### Finding the biaxial strain in the (100) plane that gives Ta2O5 (Cmmm) a wanted mean nearest-neighbour distance

Question: at what biaxial strain in the (100) plane is the mean nearest-neighbour distance of Ta2O5 (Cmmm) equal to 1.9294 Å, within 0.0010 Å? Method: PBEsol calculations with VASP. Keep in mind that runs can be done at -1, 0, +1 and +2 % and nowhere in between.

A first run at 0 % gives 1.9362 Å.

The current value is too high. Since stretching a crystal usually moves its atoms apart, we choose -1 %, and the result is 1.9292 Å.

That is close enough to 1.9294 Å, so we stop.

Between the runs, exactly 1.9294 Å would lie at about -0.97 %, by interpolation.